To find the biaxial strain in its plane at which ZrAsBr (single layer) has a film height of 3.122 Å (within 0.007 Å), calculations were run with PBE using CP2K 2026.2. Within this data set, results can only be looked up at 0, +1, +2 and +4 %.

A first run is made at 0 %. It gives 3.267 Å.
The first run used a setting at one end of the available range, and its value came out too high. Only settings on one side of it remain, so the next run uses +1 %. It gives 3.232 Å.
Following a straight line through the two most recent runs, the target would be met at roughly +4.1 %. At +4 %, the nearest setting, the result is 3.125 Å.
The result is within the tolerance, so the search stops here.